To find a crystal with an effective electron mass of 0.303 mₑ, within 0.030 mₑ, among 11 crystals that contain carbon, we calculate the effective electron mass of the candidates one by one, with PBE in CP2K. Earlier calculations give the minimum direct gap of each candidate, as listed below.

| candidate | structure | minimum direct gap (eV) |
|---|---|---|
| ZrSiC2 | R3m | 1.001 |
| Si5GeC6 | P31m | 2.582 |
| SiCO4 | C222_1 | 6.917 |
| Ge2CO6 | C222 | 3.111 |
| Ge2PbC3 | P3m1 | 0.979 |
| MgAl2C2 | P-3m1 | 2.929 |
| Sn2PbC3 | P3m1 | 0.379 |
| Si6GeC7 | R3m | 3.258 |
| TaInC2 | P6_3mc | 1.119 |
| Ga2CS | R3m | 1.098 |
| Si3SnC4 | R3m | 2.117 |

In earlier results for crystals that contain carbon, the minimum direct gap and the effective electron mass mostly rise together: a larger minimum direct gap tends to come with a larger effective electron mass. This informs which candidate we take. The search begins with Si6GeC7, whose effective electron mass turns out to be 0.451 mₑ. That is too high, so we turn to a crystal with a smaller minimum direct gap: Si3SnC4, whose minimum direct gap is 2.117 eV. It gives 0.299 mₑ. With this crystal the target of 0.303 mₑ is met, and the search ends after two runs.